### Looking through crystals of space group I-4 for a target maximum zone-centre phonon frequency without LO shift

Finding which of the 12 crystals of space group I-4 has a maximum zone-centre phonon frequency without LO shift of 849.72 cm⁻¹, within 7.00 cm⁻¹, meant calculating the candidates one after the other, which I did with rigid-ion Morse in LAMMPS.

Below is a table of the candidates with their mean atomic mass, known in advance.

```
candidate	mean atomic mass (u)
Zr2GeSnO8	41.81
BaCaTiSnO6	44.00
SiGeSn2O8	38.84
Zn4SiSnO8	38.31
ZrSi2GeO8	29.00
ZrTiSn2O8	42.04
TiSiO4	23.32
Zr2TiSiO8	32.20
Zn4SiGeO8	35.02
Mg4SiSnO8	26.57
MgZn4O5	36.58
Mg4SiGeO8	23.28
```

In earlier results for crystals of space group I-4, the ones with a higher mean atomic mass mostly have a lower maximum zone-centre phonon frequency without LO shift, so I picked candidates with that in mind.

I started with Zr2TiSiO8, whose maximum zone-centre phonon frequency without LO shift came out at 886.35 cm⁻¹. To bring the value down, the next candidate needed a higher mean atomic mass, so I took Zn4SiGeO8 (35.02 u), which gave 896.88 cm⁻¹. The rule of thumb failed for Zn4SiGeO8, whose result lay further from the target, so the mean atomic mass alone does not settle it. The search continued from that point. Being too high, the result pointed to a crystal with a higher mean atomic mass. That was Zn4SiSnO8, at 38.31 u, with a result of 846.11 cm⁻¹. That matches 849.72 cm⁻¹, so this crystal is the one the search was after.